Runs with PBEsol in the unnamed plane-wave code determine at which share of S replaced by Se the electronic permittivity of LiGaS2 (I-42d) comes to 5.047, within 0.050. Calculations can be run at 0, 25, 50, 75 and 100 % only.

The first run, at 25 %, gives 5.293. The result lies above the target, and a single run gives no direction. The run at 0 % gives 5.040. This is within the tolerance. The search is complete after two runs.